## On finding a specified density among crystals of space group Amm2

The question is which of 10 crystals of space group Amm2 has a density of 11.54 g/cm³, within 0.30 g/cm³. The density is calculated for one candidate at a time with rev-vdW-DF2 in CP2K 2026.2. The candidates are listed below with their mean atomic mass, which is known beforehand.

```json
[
  {"candidate": "Ca2GaPb", "mean atomic mass (u)": 89},
  {"candidate": "HgPI2N", "mean atomic mass (u)": 100},
  {"candidate": "Si4GeC3", "mean atomic mass (u)": 28},
  {"candidate": "ZrHf3N2", "mean atomic mass (u)": 109},
  {"candidate": "Ca2GaSn", "mean atomic mass (u)": 67},
  {"candidate": "TiTa2CN2", "mean atomic mass (u)": 75},
  {"candidate": "Ca2GaSi", "mean atomic mass (u)": 44},
  {"candidate": "Ca2GaGe", "mean atomic mass (u)": 56},
  {"candidate": "Al2In2SbP3", "mean atomic mass (u)": 62},
  {"candidate": "Ti3Ta2VN6", "mean atomic mass (u)": 53}
]
```

The selection relies on a trend found earlier for crystals of space group Amm2: a higher mean atomic mass mostly accompanies a higher density.

Starting with Si4GeC3, one obtains 3.57 g/cm³.

Too low a result calls for a higher mean atomic mass. The candidate Ca2GaPb, at 89 u, gives 5.05 g/cm³.

This is too low, so a crystal with a higher mean atomic mass is taken next: ZrHf3N2, with a mean atomic mass of 109 u. It gives 11.68 g/cm³.

This is the crystal that was looked for, and the search stops here.